Determination of the pressure that yields a target density in HfSi3O8 (Fmm2)

This section determines the pressure at which the density of HfSi3O8 (Fmm2) equals 2.65 g/cm³ to within 0.01 g/cm³, using PBEsol calculations in VASP 6.6.1. The set of settings at which runs are possible is limited to 0, 1.5, 3 and 6 GPa.

The first run, at 1.5 GPa, gives 2.68 g/cm³. The current value is too high. It is known that pressure raises the density. The search therefore moves to 0 GPa, which yields 2.65 g/cm³. Since this is within the tolerance, the search terminates here, having required two runs.